Which of 8 crystals that contain sodium has a minimum direct gap of 5.1 eV, within 0.1 eV? We answer this by calculating one candidate at a time with r2SCAN+rVV10 in VASP. The crystal structures had been relaxed with PBE+D3(BJ) before these calculations. We already know the mean atomic mass of all candidates, as listed here.

\begin{tabular}{lr}
\hline
candidate & mean atomic mass (u) \\
\hline
RbNaI2O8 (R3m) & 41 \\
NaGeI3 (P2\_1/m) & 95 \\
Na4SrSe2F2 (P4/mmm) & 42 \\
NaS2 (I-42d) & 29 \\
RbNaCl2O8 (R3m) & 26 \\
NaAuICl (Pmm2) & 96 \\
Na2CuBr2Cl (P3m1) & 51 \\
NaBH4O4 (P2\_1/c) & 10 \\
\hline
\end{tabular}

For crystals that contain sodium, earlier results indicate that the minimum direct gap is mostly smaller when the mean atomic mass is higher. The next candidate is chosen with this in mind. We begin with NaGeI3. Result: 2.1 eV. That is too low, so a crystal with a lower mean atomic mass is next: NaS2, with a mean atomic mass of 29 u. It gives 2.3 eV. Too low. The next candidate should have a lower mean atomic mass, so we take NaBH4O4, whose mean atomic mass is 10 u. Result: 5.6 eV. The result is above the target. We therefore choose a candidate with a higher mean atomic mass, namely RbNaCl2O8 (26 u), and obtain 5.1 eV. The calculation for RbNaCl2O8 gives 5.1 eV, which meets the target of 5.1 eV. In total, four runs were needed.